# Volume per atom of ZrC (rock salt) as a function of biaxial strain in the (001) plane

At what biaxial strain in the (001) plane does the volume per atom of ZrC (rock salt) come to 12.756 Å³, within 0.040 Å³? Calculations with LDA in CP2K 2026.2 answer this. The computed data cover only the settings -1.5, 0, +1.5 and +3 %.

A first calculation at 0 % yields 12.440 Å³.

It is known that stretching a crystal usually gives it more volume. As the value obtained so far is too low, +3 % is chosen next and yields 13.036 Å³.

By a straight line through the two latest runs, the target lies at about +1.6 %, so +1.5 % is next, giving 12.735 Å³.

The target of 12.756 Å³ is thus met within the tolerance.